At which pressure does the minimum optical phonon frequency of BeCdSi2P4 (I-4) come to 85.0 cm⁻¹, within 1.0 cm⁻¹? We answer this with PBE calculations in VASP 6.6.1. Runs are available at 0, 4, 8, 12 and 16 GPa and at no other setting.

The first run, at 0 GPa, gives 103.1 cm⁻¹. With the first run at an end setting already too high, the search continues in the one direction left open. It tries 4 GPa and obtains 99.3 cm⁻¹. A straight line through the last two runs reaches the target at about 19.1 GPa. The nearest available setting, 16 GPa, gives 76.9 cm⁻¹. The linear estimate from the last two runs points to about 11.7 GPa, so we run at 12 GPa, the closest available setting. It yields 85.4 cm⁻¹. The value is close enough to the target, so the search concludes after four runs.